To find the pressure at which the lattice parameter a of LiScF4 (R-3m) comes to 3.7028 Å, give or take 0.0030 Å, I did a series of PBE runs in ABINIT. The only settings available for runs are 0, 1.5, 3 and 6 GPa.

At 0 GPa the result is 3.7191 Å. The result so far is too high. Since pressure usually shortens the lattice parameters, I moved to 1.5 GPa, which gives 3.7012 Å. That is close enough to 3.7028 Å, so I ended the search here. Interpolated between runs, 3.7028 Å falls at roughly 1.37 GPa.